## A target formation energy among crystals of space group R3m

A formation energy of -0.38 eV/atom, to within 0.03 eV/atom, is wanted from among 10 crystals of space group R3m. The formation energy is worked out in the unnamed code with PBEsol, one crystal at a time.

Values of mean nearest-neighbour distance for the candidates come from earlier calculations and are given below.

| candidate | mean nearest-neighbour distance (Å) |
|---|---|
| AlGa3InSb5 | 2.66 |
| HfTiC | 2.16 |
| KBrO3 | 1.91 |
| Si3GeSn4 | 2.55 |
| Al4CdAs4Te | 2.50 |
| GaIn4AsP4 | 2.50 |
| Hf2TaNb2C5 | 2.24 |
| Au2PCl | 2.33 |
| Al7SbAs6 | 2.47 |
| Ti2AlN | 2.25 |

Among crystals of space group R3m, a larger mean nearest-neighbour distance has mostly gone with a higher formation energy in earlier results. The search uses this as a guide, within crystals of space group R3m.

The first candidate is Hf2TaNb2C5, with a formation energy of -0.82 eV/atom. That is too low, so next comes a crystal with a larger mean nearest-neighbour distance: Al7SbAs6, at 2.47 Å. It gives -0.37 eV/atom. That settles it: Al7SbAs6, with -0.37 eV/atom, meets the target.